Which share of Pd replaced by Rh brings the lattice parameter c of Pd8Mo (I4/mmm) to 3.921 Å, within 0.005 Å? Calculations with r2SCAN, done in the unnamed plane-wave code, settle this. The choice of setting is limited to 0, 12.5, 62.5, 87.5 and 100 %.

Start at 62.5 %. The run gives 3.826 Å. This is too low. The direction is not yet known, so a second run is made at 0 %. It gives 3.919 Å. The target 3.921 Å is met within the tolerance. The search ends here.